**What biaxial strain in the (001) plane brings the maximum zone-centre phonon frequency without LO shift of NaLaTi2O6 (I-42m) to a target value**

The question is at which biaxial strain in the (001) plane the maximum zone-centre phonon frequency without LO shift of NaLaTi2O6 (I-42m) reaches 843 cm⁻¹, within 2 cm⁻¹. I answered it with calculations using PBEsol in VASP 6.6.1. Settings other than -2.4, -1.2, 0, +1.2 and +2.4 % could not be run, so only those values are covered.

A first run at +2.4 % yields 804 cm⁻¹. With the first run at the end of the range already too low, the search could only move one way. Running 0 % gave 818 cm⁻¹. That moved the right way but not far enough, so the next run is at -2.4 %, further on. It gives 844 cm⁻¹. Close enough: the result is within tolerance, and three runs were needed in total.